We want the strain along [001] under uniaxial stress at which GaIn3TeSe3 (Cm) has a volume per atom of 29.90 Å³, give or take 0.02 Å³. I used PET-MAD-S 1.6+D3(BJ) in UPET to find it. The runs are limited to -1, 0, +1 and +2 %.

The first run, at 0 %, gives 29.67 Å³.

The current value is too low. The relevant fact here is that stretching a crystal usually gives it more volume. Following it, the next setting is +1 %. That run gives 29.78 Å³.

Drawing a straight line through the last two points puts the target near +2.1 %. The nearest setting I can use is +2 %. It gives 29.90 Å³.

That result meets the target within the tolerance. No further runs are needed.